This section determines the biaxial strain in its plane for which the mean nearest-neighbour distance of BiSbSe3 (single layer) is 2.865 Å within 0.002 Å. All runs use LDA in SIESTA 5.4.2. Runs are available at -1.2, 0, +1.2 and +2.4 % and at no intermediate or further settings.

The first calculation is done at 0 % and gives 2.855 Å.
It is known that stretching a crystal usually moves its atoms apart. With the current value too low, this points to +1.2 % as the next setting. The run gave 2.865 Å.
This meets the target within the tolerance. The search stops here, with two runs made in total.